Screening crystals of space group R-3m by volume per atom

The target is a volume per atom of 11.140 Å³, with a tolerance of 0.400 Å³. We compute candidates from 9 crystals of space group R-3m one after the other, using PET-OMat-S in UPET.

For each candidate we already know the mean atomic mass, given below:

```
candidate,mean atomic mass (u)
Y5P2N3,54.8
LaGe2BiO6,58.9
YSc2In2N5,47.8
Nb2CN,53.0
CdCN2,38.1
Co3Pd2,77.9
LuTaP2Cl2,81.5
LaY,113.9
TiCuO2,35.9
```

Earlier results indicate that, among crystals of space group R-3m, the volume per atom is mostly larger when the mean atomic mass is higher. We let this guide the search.

We start with YSc2In2N5. The calculation gives 12.744 Å³.

Too high. Next comes CdCN2, with a lower mean atomic mass of 38.1 u. We obtain 13.724 Å³.

The result for CdCN2 moves away from the target, against the rule of thumb. The mean atomic mass is not all that counts. We continue the search. To lower the result, we pick TiCuO2, whose mean atomic mass is lower at 35.9 u. The calculation gives 11.515 Å³.

The result lies within the tolerance. We take this crystal as the answer and end the search.